### TaRhTe4 (single layer): finding the right share of Te replaced by S for a target formation energy

This search looks for the share of Te replaced by S that brings the formation energy of TaRhTe4 (single layer) to -0.65 eV/atom (tolerance 0.02 eV/atom). Calculations use PBE in VASP. The available settings are limited to 0, 25, 50, 87.5 and 100 %, and the answer must be sought among these.

At 25 % the first run comes out at -0.53 eV/atom.

Above target. A second run at 87.5 % should show the direction. It gives -0.79 eV/atom.

From a straight line through the two latest results, the target should be near 54 %. At 50 %, the closest option, the result is -0.65 eV/atom.

That meets the target: 50 % gives -0.65 eV/atom, after three runs.